For Ga3As2P (P3m1), we looked for the biaxial strain in the (0001) plane at which the in-plane stress was 2.2 GPa, give or take 0.2 GPa. We ran PBE in VASP 6.6.1 at one setting after another. We restricted ourselves to -1.5, -0.75, +0.75 and +1.5 %, because no calculations could be carried out at any other setting.

We started at -0.75 % and got -1.2 GPa.

We were too low at this stage. Since more stretching needs more tensile stress, we moved to +1.5 %, on the side that should correct this. That run gave 2.2 GPa.

This met the target of 2.2 GPa within the tolerance, so we stopped.